### Crystals with the rock-salt structure that contain sulfur: locating a crystal with a chosen bulk modulus

This search covers 14 crystals with the rock-salt structure that contain sulfur. We seek a bulk modulus of 88.75 GPa within 2.00 GPa. Each candidate is calculated in turn with PET-OMat-S in UPET 0.3.1.

The table lists the volume per atom of each candidate, taken from earlier calculations.

| candidate | volume per atom (Å³) |
|---|---|
| YS | 21.1 |
| LaS | 25.4 |
| GeS | 20.1 |
| ScS | 17.8 |
| NiS | 13.2 |
| CdS | 20.9 |
| HgS | 21.7 |
| CeS | 23.1 |
| BaS | 33.7 |
| AlS | 17.7 |
| MnS | 15.4 |
| PbS | 27.0 |
| SnS | 25.0 |
| MgS | 17.8 |

This trend holds for crystals with the rock-salt structure that contain sulfur in earlier results: a larger volume per atom mostly means a lower bulk modulus. It guides the next choice.

1. A first calculation, for PbS, gives 48.99 GPa.
2. Below the target, the search moves to a smaller volume per atom and takes AlS (17.7 Å³). This gives 89.00 GPa.

The result is close enough to 88.75 GPa, so this is the crystal looked for.